The question addressed was at what biaxial strain in the (0001) plane the strain normal to the plane of CaCuP (P6_3/mmc) would be -1.0 %, with a tolerance of 0.1 %. It was answered by a series of PET-MAD-S 1.6 calculations in UPET. Only the settings -1.5, -0.75, +0.75 and +1.5 % were accessible to the calculations.

A first calculation was carried out at +0.75 % and gave -0.5 %.

The current value was too high, and because a crystal that is stretched in a plane usually gets thinner across it, the search turned to the side this implied. At +1.5 % the result was -0.9 %.

The value was within the tolerance, so the search concluded after two runs.